We want to find the biaxial strain in the (0001) plane at which the strain normal to the plane of GaInSb2 (P3m1) comes to 0.76 %, to within 0.10 %, and use LDA calculations in VASP for this purpose. Runs exist for -2, -1, +1 and +2 % and for no other settings, so the question has to be answered on this grid.

At −1 %, the starting point, the result is 0.49 %. As a crystal that is stretched in a plane usually gets thinner across it, and the present value is too low, the search moves towards −2 %. With this setting we obtain 1.01 %. The search therefore ends without a setting that reaches the target within the tolerance. The results for −2 % and −1 %, which sit next to each other in the range, bracket the target of 0.76 %, but both lie outside the tolerance. The best we can report is −2 %, with 1.01 %, and a linear interpolation places the target at roughly −1.5 %.